Crystals that contain oxygen screened for Young's modulus

I used MACE-MPA-0 in MACE 0.3.16 to find which of 16 crystals that contain oxygen reaches a Young's modulus of 280.7 GPa. The tolerance was 8.0 GPa, and each run covered one candidate. Earlier calculations give the volume per atom of each candidate. Here they are:

```
candidate    structure  volume per atom (Å³)
NaLaNb2O6       P4/mmm                13.255
KLi2CuO2          I4mm                13.562
LaEuO3            P3m1                15.915
MgTiO3             R-3                10.636
KScZr2O6          Pmm2                14.815
Zn6CuO7           Imm2                12.384
Mg2AlIn3O8        R-3m                12.321
In2CuGeO6        P-6m2                12.115
BaHfAg2O4         C2/m                18.549
Li2VBiO6          P4/m                11.711
TaAlO4            Cmmm                10.616
BaSrCa2Sb2O       I4mm                29.535
YSc2Cu3O6         C2/m                14.002
TaNbAl2O8         Pnc2                10.397
ZnSnO3             R32                11.843
MgTiO3            C2/c                12.917
```

Earlier results tell us something about crystals that contain oxygen. When the volume per atom is larger, the Young's modulus is mostly lower. I relied on that.

In2CuGeO6 came first. Its Young's modulus is 101.5 GPa. That is too low. So the next candidate has a smaller volume per atom: TaNbAl2O8, at 10.397 Å³. It gives 276.6 GPa. That matches the target of 280.7 GPa. The search ends with this crystal, after two runs.